Screening of crystals of three elements by maximum zone-centre phonon frequency without LO shift

The aim is to find, among 10 crystals of three elements, one with a maximum zone-centre phonon frequency without LO shift of 528.4 cm⁻¹ within 20.0 cm⁻¹. Candidates are calculated one after the other with r2SCAN+D3(BJ) in the unnamed plane-wave code.

Each candidate's mean atomic mass is known beforehand and is given here.

| candidate | structure | mean atomic mass (u) |
|---|---|---|
| GaCuO2 | P6_3/mmc | 41 |
| MgAl2Se4 | R-3m | 56 |
| MgAl2O4 | spinel | 20 |
| Ga2InP3 | I-4m2 | 58 |
| Zn3TeS2 | I-4m2 | 65 |
| Sb4TeSe5 | Cm | 101 |
| BiSeBr | Pnma | 123 |
| TaBr3O | C2/m | 87 |
| HfZnF6 | R-3 | 45 |
| YRh3C | Pm-3m | 82 |

For crystals of three elements, earlier results indicate that the maximum zone-centre phonon frequency without LO shift is mostly lower where the mean atomic mass is higher. The choice of candidates follows this. For the first candidate, Zn3TeS2, the maximum zone-centre phonon frequency without LO shift comes out as 311.8 cm⁻¹. Below the target, the search moves to a lower mean atomic mass and takes GaCuO2 (41 u). This gives 776.9 cm⁻¹. A straight line through the last two results puts the target at a mean atomic mass of about 54 u. Of the remaining candidates, MgAl2Se4 comes nearest (56 u) and gives 482.9 cm⁻¹. The result falls short of the target. The next candidate therefore has a lower mean atomic mass: HfZnF6 (45 u), which gives 645.5 cm⁻¹. For the target of 528.4 cm⁻¹, the computed values and the search rule place the required mean atomic mass between 45 u and 56 u. No remaining candidate has mean atomic mass in this range, so the search was stopped after four runs. The nearest value obtained was 482.9 cm⁻¹, for MgAl2Se4.